In this part I wanted to find out at which biaxial strain in the (111) plane the volume per atom of Pd (fcc) reaches 14.659 Å³, within 0.020 Å³. To answer this I ran calculations with PET-MAD-S 1.6 in UPET. The settings available to me were -1.5, -0.75, 0, +0.75 and +1.5 %, and no others.

The first calculation was at 0 %, and the result was 14.886 Å³. Because stretching a crystal usually gives it more volume, and my value was too high, I tried -0.75 % next and obtained 14.774 Å³. The straight line through the two most recent points meets the target at about -1.52 %, so I chose -1.5 % as the nearest possible setting. This gave 14.651 Å³. Since this lies within the tolerance, I took it as the final result and stopped.

For reference, the table gives each of these runs in the sequence I ran them.

```
strain (%)  volume per atom (Å³)
0                         14.886
-0.75                     14.774
-1.5                      14.651
```